## Adjusting the biaxial strain in the (100) plane until NiSi (Pmmn) has the wanted minimum optical phonon frequency

For NiSi (Pmmn), I look for the biaxial strain in the (100) plane at which the minimum optical phonon frequency comes to 179 cm⁻¹, within 1 cm⁻¹, using PET-MAD-S 1.6 in UPET. Keep in mind that the setup allows -2.4, -1.2, 0, +1.2 and +2.4 % and nothing else.

My first run is at 0 %. It gives 181 cm⁻¹. The value is too high. With only one run I cannot tell the direction, so I try +2.4 % next and get 171 cm⁻¹. Since the runs at 0 % and +2.4 % bracket the target, I run +1.2 % in between and get 176 cm⁻¹. Although 179 cm⁻¹ falls between the results for the neighbouring settings 0 % and +1.2 %, neither of them comes within the tolerance, so the search ends without a match. Of the two, 0 % comes closest with 181 cm⁻¹, and interpolating linearly between them puts the target near +0.5 %.